## The pressure at which TaB2 (P6/mmm) reaches a desired volume per atom

We look for the pressure that brings the volume per atom of TaB2 (P6/mmm) to 9.17 Å³, within 0.01 Å³, using PBE calculations in SIESTA 5.4.2. We can compute the crystal only at 0, 2, 4 and 6 GPa.

The first run, at 0 GPa, gives 9.23 Å³. The value so far is too high. Since pressure lowers the volume per atom, the next run moves to 4 GPa, which gives 9.11 Å³. Drawing a straight line through the two latest points puts the target near 2.0 GPa. At 2 GPa, the nearest setting we can use, the value is 9.17 Å³. This one is within the tolerance, and the search finishes.